We look for the share of Al replaced by In that brings the transverse speed of sound of AlN (zinc blende) to 3.1 km/s, with a tolerance of 0.1 km/s. The calculations use r2SCAN as implemented in VASP 6.6.1. Runs can be carried out at 0, 25, 50, 75 and 100 % but not in between or beyond these settings.

A first calculation at 100 % yields 2.8 km/s. With the first run already at an end of the range and its value too low, there was just one direction left to go. Moving that way to 50 % gave 3.9 km/s.

A linear estimate through the two most recent results points to about 86 %. At 75 %, the nearest setting available, we get 3.3 km/s. The target of 3.1 km/s falls in the gap between two neighbouring settings, 75 % and 100 %. Since neither result is within the tolerance, there is no setting to report. The best available is 75 %, which gives 3.3 km/s, and a linear estimate between the two places the target at about 85 %.